This page records a search among 12 crystals of four elements for a longitudinal speed of sound of 4.706 km/s (tolerance 0.090 km/s). Calculations were done one by one with PET-OMat-S in UPET 0.3.1. The table below lists the mean atomic mass of each candidate, which was already known.

| candidate | structure | mean atomic mass (u) |
|---|---|---|
| Ni7PtSi3Ge | Pm | 63.6 |
| AlBAsN | Pmm2 | 31.7 |
| Pd2PtWSi4 | Pm | 88.0 |
| Al4InAs2P3 | Cm | 46.6 |
| YAl2SiGe | P3m1 | 48.7 |
| Pt2Ru2Si3Ge | Pm | 93.6 |
| Hf2Ti2VN5 | I4mm | 57.4 |
| AlGa3SbAs3 | R3m | 72.8 |
| La2AlFeO6 | Fm-3m | 45.7 |
| Zn2CdC3N6 | C2/m | 30.3 |
| HfAlSiC | R3m | 61.4 |
| Mg3Hg2Se3S2 | R3m | 77.5 |

The choice follows a trend seen earlier among crystals of four elements, where a higher mean atomic mass mostly goes with a lower longitudinal speed of sound. I started with HfAlSiC, which gives 5.440 km/s. Too high. I moved to AlGa3SbAs3, whose mean atomic mass is higher at 72.8 u, and got 4.657 km/s. This crystal fits the target within the tolerance, and I stopped the search after two runs.